Finding the share of Ge replaced by C that gives SiGe (zinc blende) a chosen bulk modulus

Using VASP 6.6.1 with PBEsol, we search for the share of Ge replaced by C giving SiGe (zinc blende) a bulk modulus of 162 GPa, within 7 GPa. We can run at 0, 25, 75 and 100 % only.

At 0 %, the first result is 81 GPa. Because the first run already sat at one end of the range and came out too low, the search can only move to one side. With 25 %, the result is 100 GPa. That moved toward the target without reaching it. Further on, 75 % gives 162 GPa. The target of 162 GPa is thus met within the tolerance after three runs.

Each of the runs just described is listed below, in the order in which it was made.

```json
[
  {"share replaced (%)": 0, "bulk modulus (GPa)": 81},
  {"share replaced (%)": 25, "bulk modulus (GPa)": 100},
  {"share replaced (%)": 75, "bulk modulus (GPa)": 162}
]
```